Using PET-OMat-S in UPET, we look for the biaxial strain in the (001) plane that gives Ni2Pd2Si3Ge (Pm) a volume per atom of 14.4 Å³, within 0.1 Å³. For this question the available settings are -1.5, 0, +1.5 and +3 %, and the answer must be drawn from among them.

A first calculation at 0 % yields 14.0 Å³. The value so far is too low. Since stretching a crystal usually gives it more volume, the next setting lies on the side that corrects this, and it is +1.5 %. It gives 14.2 Å³. A linear estimate from the last two runs places the target near +3.0 %. We take the nearest available setting, +3 %, and obtain 14.4 Å³. This lies within the tolerance of the target, so the search ends after three runs.

For reference, the runs are gathered below in the sequence in which they were performed.

| strain (%) | volume per atom (Å³) |
|---|---|
| 0 | 14.0 |
| 1.5 | 14.2 |
| 3 | 14.4 |